The aim is to identify, among 9 crystals of 5 elements, a crystal with a volume per atom within 0.7 Å³ of 18.7 Å³. The volume per atom is obtained with SevenNet-l3i5 in SevenNet 0.13.0 for a single candidate at a time. Each candidate is listed below with its mean atomic mass, a quantity already known:

| candidate | mean atomic mass (u) |
|---|---|
| AlGaIn4Bi4P2 (C222) | 121 |
| AlGa2Cd3Bi3Te3 (Cm) | 126 |
| Co3Ni3Sn4Te3S (Cm) | 89 |
| Sr2Ti2P2OF2 (I4/mmm) | 43 |
| BaSrSnPbO6 (I-4) | 65 |
| RbSrCO3F (P-6m2) | 36 |
| Ni2PdPtSiGe3 (Pm) | 83 |
| K4NbVAg2S8 (F222) | 48 |
| Mg2Zn2Cd2SO5 (Cm) | 43 |

Within crystals of 5 elements, earlier calculations show that a larger volume per atom mostly accompanies a higher mean atomic mass. Candidates are chosen with this in mind. The search begins with BaSrSnPbO6. Its volume per atom is calculated to be 15.1 Å³. Since the value is too low, Ni2PdPtSiGe3 is calculated next, its mean atomic mass (83 u) being higher. The result is 14.9 Å³. This runs counter to the guiding tendency: Ni2PdPtSiGe3 is further from the target than before. The mean atomic mass accounts for the result only in part, and the search continues. As the result falls short of the target, the next candidate should have a higher mean atomic mass. AlGaIn4Bi4P2, with 121 u, gives 33.3 Å³. A straight line through the preceding two results points to a mean atomic mass of about 91 u. The candidate nearest this value is Co3Ni3Sn4Te3S (89 u), for which 18.9 Å³ is obtained. This crystal therefore meets the requirement, and the search ends.